Problem: which of 10 sheets that contain fluorine has an effective electron mass of 0.129 mₑ, within 0.020 mₑ? I calculate the effective electron mass with PBEsol in VASP 6.6.1, one candidate at a time. The table below shows the minimum direct gap for every candidate, taken from earlier calculations.

```
candidate	minimum direct gap (eV)
GePH6F	4.543
SrBiS2F	0.783
SrBiTe2F	0.862
PH6CF	4.495
PbBrF	3.467
CdF2	3.821
SiPH6F	5.189
ZnCdF4	3.864
SrBiSe2F	0.730
SrBiO2F	1.406
```

In earlier results for sheets that contain fluorine, the effective electron mass is mostly larger when the minimum direct gap is larger. This tells me which candidate to try.

I start with ZnCdF4, whose effective electron mass comes out as 0.557 mₑ.

The result is above the target. Next I try SrBiTe2F, whose minimum direct gap is smaller (0.862 eV), and obtain 0.131 mₑ.

Answer: SrBiTe2F. Its value of 0.131 mₑ meets the target after two runs.